### Search over biaxial strain in the (001) plane for the wanted volume per atom of FeCo3Ni (Cm)

This part of the work searches over biaxial strain in the (001) plane for FeCo3Ni (Cm) until its volume per atom matches 10.379 Å³ to within 0.010 Å³, using PBEsol calculations in VASP 6.6.1. The available settings are -2.25, -1.5, -0.75 and 0 %, and nothing in between can be run.

The first run, at -2.25 %, gives 10.305 Å³. Our current value is too low, and stretching a crystal usually gives it more volume. That tells us which side to search, so the next setting was -1.5 %, giving 10.381 Å³. This meets the target of 10.379 Å³ within the tolerance, and the search is finished. Between the runs, the value would hit exactly 10.379 Å³ at roughly -1.520 %, going by interpolation.